# Finding a chosen minimum direct gap among crystals that contain selenium

Which of these 12 crystals that contain selenium has a minimum direct gap of 0.690 eV, within 0.070 eV? The minimum direct gap is calculated with r2SCAN in the unnamed plane-wave code, one candidate at a time.

The formation energy of each candidate comes from earlier calculations and is collected in the following table.

| candidate | structure | formation energy (eV/atom) |
|---|---|---|
| Cd2TeSe | I-42d | −0.66 |
| RbScSeO | Pmm2 | −2.13 |
| LiIn2CuSe4 | I-4 | −0.80 |
| ZnAg2GeSe2S2 | Fmm2 | −0.41 |
| Zn2CdHg3Se3S3 | P31m | −0.54 |
| In2Se3 | Immm | −0.58 |
| Pb5SeS4 | C2/m | −0.69 |
| In4Se3S3 | R32 | −0.69 |
| BaYSe2F | P4/mmm | −2.88 |
| HgPb3Se4 | R-3m | −0.53 |
| GaCdSbSe | R3m | −0.48 |
| Zn3Be2SeS4 | I-4m2 | −1.01 |

Earlier results for crystals that contain selenium show that those with a higher formation energy mostly have a smaller minimum direct gap, which helps guide the choice. First up is In2Se3, with a result of 0.576 eV. That is below the target. Next comes Pb5SeS4, with a lower formation energy of −0.69 eV/atom, and it gives 0.688 eV. The result falls within the tolerance, so this crystal is the answer and no more candidates need checking.